Worked example: which strain along [11-20] under uniaxial stress yields the wanted volume per atom for HfOsSi (P-62m)

We want the strain along [11-20] under uniaxial stress at which HfOsSi (P-62m) has a volume per atom of 15.27 Å³. A deviation of up to 0.02 Å³ is acceptable. The calculations use PBEsol in the unnamed plane-wave code. The calculations are limited to the settings -2.4, -1.2, 0, +1.2 and +2.4 %.

The first run is at 0 %. It gives 15.40 Å³.
We have a value that is too high. It is known that stretching a crystal usually gives it more volume. That points the search toward -2.4 %. With -2.4 % we obtain 15.26 Å³.
This lies within the tolerance, so we are done.